The question here is which biaxial strain in the (001) plane gives WO3 (ReO3 type) a density of 6.470 g/cm³, within 0.020 g/cm³. We calculate the density with BLYP, using SIESTA. Our runs are limited to the settings -1.5, -0.75, 0, +0.75 and +1.5 %.

The search starts at 0 %, where the result is 6.657 g/cm³. So far the result is too high. We know that stretching a crystal usually lowers its density. This points to +0.75 %, which yields 6.564 g/cm³.

From a linear estimate based on the last two runs, we expect the target near +1.51 %. We run at +1.5 %, the closest available setting, and obtain 6.474 g/cm³. This lies within the tolerance of the target, so the search ends after three runs.

The following table summarises each run of this search in the order it takes place.

| strain (%) | density (g/cm³) |
|---|---|
| 0 | 6.657 |
| 0.75 | 6.564 |
| 1.5 | 6.474 |